For HfSe2 (P4_2/nmc), we look for the pressure that gives a density of 7.840 g/cm³, accepting a deviation of 0.010 g/cm³. The runs are done with ABINIT 10.8.3 at the PBE level. For this question, only the settings 0, 0.5, 1, 1.5 and 2 GPa are open to us in the runs.

We begin with 2 GPa, which yields 7.975 g/cm³. Known from physics: pressure raises the density. With the current value too high, the search moves to 1 GPa and obtains 7.882 g/cm³. The last two runs, joined by a straight line, point to roughly 0.55 GPa. At 0.5 GPa, the nearest setting available, the result is 7.834 g/cm³. This lies within the tolerance around the target of 7.840 g/cm³, so the search ends after three runs.